### Locating the biaxial strain in the (001) plane at which InF3 (ReO3 type) attains a given band gap

The aim was to find the biaxial strain in the (001) plane for which InF3 (ReO3 type) has a band gap of 4.939 eV, to a tolerance of 0.020 eV. Calculations were carried out with r2SCAN in GPAW 26.7.0. Runs are available at -3.6, -2.4, -1.2 and 0 % and at no other settings.

At 0 %, the initial run gave a value of 4.882 eV.

The result at the limiting setting was too low, which left a single direction open for the search. The value obtained with -1.2 % was 4.993 eV.

No setting met the tolerance. The target of 4.939 eV lies between the results for -1.2 % and 0 %, which are neighbouring settings, but neither result is close enough. The nearer of the two is -1.2 %, with 4.993 eV, and linear interpolation between them places the target at about -0.6 %.